Calculations with PET-OMat-S in UPET are used to determine the biaxial strain in the (111) plane at which the density of TaFePb2O6 (Fm-3m) equals 9.59 g/cm³, within 0.03 g/cm³. Calculations are available only at the following settings: -2, 0, +1 and +2 %.

Starting at +2 %, the calculation returns 9.39 g/cm³. It is known that stretching a crystal usually lowers its density. As the value was too low, the search moved to +1 %, and the result was 9.58 g/cm³. This lies within the tolerance of the target value, and the search ends here.